Search over share of As replaced by Sb for a target maximum zone-centre vibration frequency of Be2SiSnAs4 (I-4)

Target: maximum zone-centre vibration frequency of Be2SiSnAs4 (I-4) equal to 538.61 cm⁻¹, within 2.00 cm⁻¹. The share of As replaced by Sb needed is found from PBEsol calculations in VASP 6.6.1. No settings other than 0, 25, 50, 75 and 100 % can be run.

A first run at 25 % gives 550.13 cm⁻¹. Above target. To learn the direction, 75 % is tried next: 533.09 cm⁻¹. The linear estimate is about 59 %. Nearest setting: 50 %. Result: 544.03 cm⁻¹. The target of 538.61 cm⁻¹ is bracketed by the results for 50 % and 75 %, and these settings are neighbours, but both results are outside the tolerance. The search therefore ends without a setting. The closest result is 544.03 cm⁻¹, obtained with 50 %. A straight line between the two results gives about 62 %.